For LuYSi2O7 (C2), which pressure gives a lattice parameter c of 4.762 Å, within 0.004 Å? I find out by running PET-OMat-S calculations in UPET 0.3.1. You can choose among 0, 1.5, 3, 4.5 and 6 GPa, since these are the settings at which runs can be done.

I start at 3 GPa and get 4.724 Å. The value so far is too low. Since pressure usually shortens the lattice parameters, I know which side to search on, and I try 0 GPa next. It gives 4.761 Å. That is close enough to 4.762 Å, and the search ends.